Screening of films with (100) faces for ionisation energy

Calculations with PBEsol in Quantum ESPRESSO 7.5, made for one candidate at a time, are used to identify which of 13 films with (100) faces has an ionisation energy of 4.36 eV, within 0.10 eV. The following table lists the band gap of each candidate, known from earlier calculations.

| candidate | crystal structure | film | band gap (eV) |
|---|---|---|---|
| NaNO2(100) | Imm2 | 3.5 Å | 2.83 |
| Mg3H2Cl4(100) | I4/mmm | 7.3 Å | 4.39 |
| Al4GaP5(100) | Imm2 | 3.9 Å | 2.12 |
| TaNO(100) | P2_1/c | 9.8 Å | 1.61 |
| Sc2AlN3(100) | Cmc2_1 | 5.3 Å | 0.87 |
| Si5C(100) | I-4m2 | 5.3 Å, H-capped | 0.20 |
| BaLiTeF(100) | P4/nmm | 6.7 Å | 1.64 |
| Hg5SeS4(100) | I-4m2 | 4.2 Å | 1.10 |
| NaGeNO(100) | Pca2_1 | 8.4 Å | 2.24 |
| RbGeCl3(100) | P2_1/m | 21.9 Å | 3.64 |
| YSc4N5(100) | I4/m | 14.4 Å | 0.17 |
| SiGe4(100) | C2/m | 17.2 Å, H-capped | 0.63 |
| Pb4TeSe2S(100) | I4/mmm | 9.2 Å | 0.34 |

Among films with (100) faces, a larger band gap has mostly gone with a higher ionisation energy in earlier results. The choice of candidate follows this.

Calculation begins with Si5C(100), which gives 4.10 eV.

Since the result falls short of the target, the next candidate is Pb4TeSe2S(100), with a larger band gap of 0.34 eV. Its result is 4.21 eV.

Too low a result leads to SiGe4(100), a candidate with a larger band gap (0.63 eV). The calculation gives 4.42 eV.

The result matches the target of 4.36 eV within the tolerance, so this is the crystal that was looked for.